Finding the biaxial strain in its plane that gives Ga4Te2SeS (single layer) a target film height

Target: a film height of 5.17 Å for Ga4Te2SeS (single layer), within 0.01 Å. Setting varied: biaxial strain in its plane. Each run is calculated with LDA in GPAW. The set of permitted settings is limited to -2.4, -1.2, 0, +1.2 and +2.4 %.

Starting at 0 %, the run returns 5.12 Å. With one result too low and no direction known, the next run goes to +1.2 %. It gives 5.08 Å. The last two runs define a straight line that meets the target at about -1.5 %. The nearest possible setting, -1.2 %, yields 5.17 Å. The target of 5.17 Å is met within the tolerance after three runs.